The search ran over 11 crystals that contain titanium, looking for a density of states near the Fermi level of 1.174 states/eV per atom within 0.030 states/eV per atom. Candidates were calculated one after another with PBE in GPAW 26.7.0. From earlier calculations we already had the mean nearest-neighbour distance of each candidate, listed below.

```
candidate           mean nearest-neighbour distance (Å)
TiW (P2_1/m)                                      2.725
TiTa (WC type)                                    2.930
TiCu2Mo (P-6m2)                                   2.683
TiTa2Si4Ge2 (C2)                                  2.595
Ti2P4Se (P-6m2)                                   2.377
CaTiBePb2 (P4/nmm)                                2.786
TiTaW2Si4 (Pmm2)                                  2.580
TiNbSi (P3m1)                                     2.545
TiNbW2Si4 (Pmm2)                                  2.585
TiW (P4/mmm)                                      2.685
LaTiO3 (P3m1)                                     2.171
```

Among crystals that contain titanium, earlier results showed a larger mean nearest-neighbour distance mostly going with a higher density of states near the Fermi level, and that guided which candidate we picked.

1. We picked TiTa to start with, and it came out at 1.534 states/eV per atom.
2. To bring the value down, the next pick had a smaller mean nearest-neighbour distance. It was TiW (P2_1/m), whose mean nearest-neighbour distance was 2.725 Å, and the result was 1.220 states/eV per atom.
3. From the last two results, a straight line gave about 2.695 Å as the mean nearest-neighbour distance to aim for. Among the remaining crystals TiW (P4/mmm) was closest, at 2.685 Å, and it gave 1.170 states/eV per atom.

That matched 1.174 states/eV per atom, which made this the crystal we had been after.